## Selection of a crystal with a target band gap from crystals that contain phosphorus

Among 10 crystals that contain phosphorus, the one with a band gap of 0.764 eV, within 0.100 eV, is sought. The band gap is calculated with revPBE+D3(BJ) in CP2K 2026.2 for one candidate at a time. The geometries are those obtained from an earlier relaxation with PBEsol. Known values of the mean atomic mass for the candidates are collected in the table below.

| candidate | mean atomic mass (u) |
|---|---|
| GaAlP2 (Pmc2_1) | 40 |
| Al4GaAs4P (R3m) | 51 |
| AlGa3P2N2 (Cmm2) | 41 |
| Ca3Hg3As2P (P-62m) | 100 |
| BPO4 (C2) | 18 |
| Al2B3As2P3 (Cm) | 33 |
| Ga6P5N (P31m) | 49 |
| Si2As3PO14 (P1) | 27 |
| SrPCl (I4mm) | 51 |
| AlIn2P3 (I-4m2) | 58 |

Candidates are selected using a trend found in earlier results for crystals that contain phosphorus: those with a higher mean atomic mass mostly have a smaller band gap.

1. The calculation of SrPCl is carried out first and gives 0.000 eV.
2. A lower mean atomic mass is sought in the next candidate because the last result lies below the target. This leads to GaAlP2, with 40 u, which gives 1.543 eV.
3. From the last two results, a linear estimate points to a mean atomic mass of roughly 46 u. Among those left, Ga6P5N is closest with 49 u. It returns 0.745 eV.

With this result inside the tolerance, the crystal is identified as the one sought, after three runs.